A volume per atom of 12.49 Å³, within 0.01 Å³, was sought for CaCO3 (Pnma) by varying the strain along [001] under uniaxial stress. All runs were performed with PET-MAD-S 1.6 in UPET. No settings other than -2, -1, 0, +1 and +2 % can be used in the calculations.

The calculation at 0 %, the first of the series, gave 12.45 Å³. The result up to this point was too low. This, together with the fact that stretching a crystal usually gives it more volume, led to +2 % being calculated next, and 12.52 Å³ was obtained.

A linear estimate from the last two runs places the target near +1.1 %. The run was made at +1 %, the closest setting available, and gave 12.49 Å³. The value agrees with the target of 12.49 Å³ within the tolerance, and the search was therefore stopped after three runs.